At which share of Pb replaced by Sn does the formation energy of LaPb3 (Cu3Au type) reach -0.4883 eV/atom, within 0.0060 eV/atom? Calculations with PBE in VASP 6.6.1 answer this. Runs are available only at 0, 33.3, 66.7 and 100 %.

At 66.7 %, the first result is -0.5276 eV/atom. The value is below the target. To find the direction, a second run is made at 100 %, giving -0.5759 eV/atom. A linear estimate points to roughly 40 %, so the next run is at the nearest setting, 33.3 %. It gives -0.4871 eV/atom. The value is close enough to the target, so no further run is needed. The search took three runs.